The question was at which biaxial strain in the (100) plane the density of SiGeN2O (Cm) would be 3.83 g/cm³, with a tolerance of 0.01 g/cm³. It was answered by runs with PET-MAD-S 1.6+D3(BJ) in UPET 0.3.1. Calculations could be carried out only at -2.4, -1.6, -0.8 and 0 %.

The run at -1.6 % came first and gave 3.92 g/cm³. The value so far was too high. Since stretching a crystal usually lowers its density, the next run used 0 %, which gave 3.82 g/cm³. This lay within the tolerance, and no further settings were tried.